### Searching over pressure for a target lattice parameter b in In6Se7 (P2_1/m)

For In6Se7 (P2_1/m), we look for the pressure that gives a lattice parameter b of 4.047 Å (within 0.003 Å). Calculations with PET-MAD-S 1.6 in UPET will tell us. The answer must come from the settings we can actually run. Those are 0, 1, 2 and 3 GPa, and only those.

We start at 0 GPa. The result is 4.071 Å.

We are too high at the moment. Recall that pressure usually shortens the lattice parameters. This points us to 1 GPa, which gives 4.048 Å. That is within the tolerance, so the search ends.